The task: find the share of Cl replaced by Br at which the density of BeCl2 (Ibam) comes to 2.46 g/cm³, within 0.08 g/cm³. The runs use rev-vdW-DF2 in VASP 6.6.1. Only a limited set of settings is available. It consists of 0, 25, 50, 75 and 100 %.

We start at 50 %. The result is 2.86 g/cm³. The result is too high. One run says nothing about direction. So 0 % is tried. The result is 2.05 g/cm³. Next comes a linear estimate. The last two runs point to about 25 %. At 25 %, the closest setting, the result is 2.47 g/cm³. It meets the tolerance. In total the search took three runs.